### The biaxial strain in the (001) plane at which GaAs (zinc blende) reaches a target volume per atom

At which biaxial strain in the (001) plane does the volume per atom of GaAs (zinc blende) come to 23.95 Å³, within 0.04 Å³? Calculations with PBE, run in Quantum ESPRESSO, are used to find out. Runs can be carried out at -1.5, -0.75, 0, +0.75 and +1.5 %, and nowhere in between.

A first run at -0.75 % yields 23.52 Å³. At this stage the result is too low. It is known that stretching a crystal usually gives it more volume, so the search moved to +0.75 %, which gave 23.93 Å³. This lies within the tolerance, so the search ends here.